Screening of crystals of space group P2_1/m for a target volume per atom

Target: a volume per atom of 23.5 Å³, within 0.4 Å³. Candidates: 11 crystals of space group P2_1/m. Method: PBE+U in VASP 6.6.1, one candidate per run. The mean atomic mass of each candidate is already known and is listed below.

| candidate | mean atomic mass (u) |
|---|---|
| SrV2MnO8 | 31.04 |
| Ti3MnO7 | 28.23 |
| Nb2NiPb2O8 | 60.53 |
| CrAuF4 | 54.16 |
| Mn3PdO7 | 34.84 |
| EuAl4Ni | 53.10 |
| LaGdSiP9 | 50.25 |
| FeSnP2O8 | 30.37 |
| V3TlO8 | 40.43 |
| Cs2Fe2Te2O7 | 57.28 |
| Cr3PbO7 | 43.20 |

For crystals of space group P2_1/m, earlier results indicate that a higher mean atomic mass mostly goes with a larger volume per atom. The next candidate is chosen on this basis. First run: SrV2MnO8, with a volume per atom of 14.4 Å³. Below target. Next is Cs2Fe2Te2O7, with a higher mean atomic mass (57.28 u). Result: 23.2 Å³. The result matches the target, which identifies this crystal as the one sought and ends the search.